Using rev-vdW-DF2 in VASP, we looked for the pressure at which the lattice parameter a of AlB3N4 (P-6m2) comes to 2.6984 Å, allowing a deviation of 0.0008 Å. The available runs are restricted to 0, 2, 4 and 6 GPa, and intermediate settings were not computed.

The first run, at 0 GPa, gives 2.7100 Å. Given that pressure usually shortens the lattice parameters, a value that is too high points toward 2 GPa, and the run there gave 2.7039 Å. A linear estimate from the last two runs points to about 3.8 GPa. We used 4 GPa, as near to this as possible, and found 2.6984 Å. This is within the tolerance, which ends the search after three runs.

All of these runs are collected in the following table in the order in which they were carried out.

| pressure (GPa) | a (Å) |
|---|---|
| 0 | 2.7100 |
| 2 | 2.7039 |
| 4 | 2.6984 |